Selecting from crystals that contain magnesium by effective hole mass

We look for a crystal among 10 crystals that contain magnesium whose effective hole mass is 0.484 mₑ, to within 0.080 mₑ. Each candidate is calculated in turn with mBJ, using VASP. The crystal structures used here had been relaxed beforehand with PBE. For each candidate, the minimum direct gap is already known from previous calculations. The values are:

```
candidate    structure  minimum direct gap (eV)
MgZnSe2           P3m1                     2.99
MgSn2PbO6           R3                     3.27
Mg2Zn5O7           R3m                     2.88
Mg2Zn2TeSe3       Fmm2                     2.84
Mg2Cd3Te4Se        R3m                     1.61
MgZn6O7           Imm2                     2.71
MgPb4Te2Se3         Cm                     1.39
MgGeSn2O6           R3                     2.78
Mg2ZnAsP          P3m1                     1.74
Mg2GeSnN4           Pc                     2.95
```

Among crystals that contain magnesium, a larger minimum direct gap has mostly gone together with a larger effective hole mass in earlier results. The search uses this as a guide.

1. The search begins with MgGeSn2O6. Its calculated effective hole mass is 2.165 mₑ.
2. This is too high, so a crystal with a smaller minimum direct gap is next: MgPb4Te2Se3, whose minimum direct gap is 1.39 eV. It gives 0.244 mₑ.
3. Following a straight line through the last two results, the target should lie near a minimum direct gap of 1.56 eV. The closest remaining candidate, Mg2Cd3Te4Se at 1.61 eV, gives 0.456 mₑ.

It matches the target of 0.484 mₑ within the tolerance, and the search stops after three runs.